A search for a target density of Sc2Ta2Al3 (P6/mmm) by adjusting the biaxial strain in the (0001) plane

Calculations with PBEsol in VASP 6.6.1 are used to find the biaxial strain in the (0001) plane at which Sc2Ta2Al3 (P6/mmm) has a density of 7.15 g/cm³, to within 0.01 g/cm³. At settings other than -1, -0.5, 0, +0.5 and +1 %, no runs could be done.

At 0 %, the first calculation gives 7.10 g/cm³.

Up to this point the value was too low. It is known that stretching a crystal usually lowers its density, so the search moved to −0.5 % and obtained 7.15 g/cm³.

This is within the tolerance, so the search ended after two runs.